The task is to find the biaxial strain in the (0001) plane at which the band gap of MgCl2 (CdI2 type) reaches 6.819 eV, within 0.020 eV. We answer this with HSE06@PBE calculations in GPAW 26.7.0. All structures used here were first relaxed with r2SCAN+D3(BJ). The settings we are able to run are 0, +0.5, +1 and +1.5 %, and no others.

The first run, at 0 %, gives 6.938 eV. The first run used the setting at one end of the range, and its result was already too high. That leaves only the settings on one side, so the next run uses +1 %, which gives 6.787 eV. Since the target falls between the runs at 0 % and +1 %, the next run is at +0.5 %, between the two. The result is 6.862 eV. No available setting hits the target. The settings +0.5 % and +1 % are neighbours, and 6.819 eV falls between their results without either coming close enough. The best we have is +1 %, which gives 6.787 eV. Interpolating linearly between them, the target would be reached at about +0.79 %.